## Search for the biaxial strain in the (0001) plane at which NbN (NiAs type) reaches a set in-plane stress

The question is at which biaxial strain in the (0001) plane the in-plane stress of NbN (NiAs type) reaches 5.9 GPa, within 0.7 GPa. I answer it with PBEsol calculations in VASP 6.6.1. My calculations are restricted to the settings -1, -0.5, +0.5 and +1 %, so I cannot evaluate any value in between.

The first run, at +1 %, gives 7.2 GPa. So far the value is too high. It is known that more stretching needs more tensile stress. I therefore choose −0.5 % as the next setting and obtain −3.8 GPa. With the target between the values at −0.5 % and +1 %, the next run is at +0.5 %. It yields 3.7 GPa. Result of the search: no setting qualifies. The target of 5.9 GPa sits between the values from +0.5 % and +1 %, two neighbouring settings, and both miss the tolerance. The best I have is +1 %, at 7.2 GPa. A straight line through both results crosses 5.9 GPa at about +0.81 %.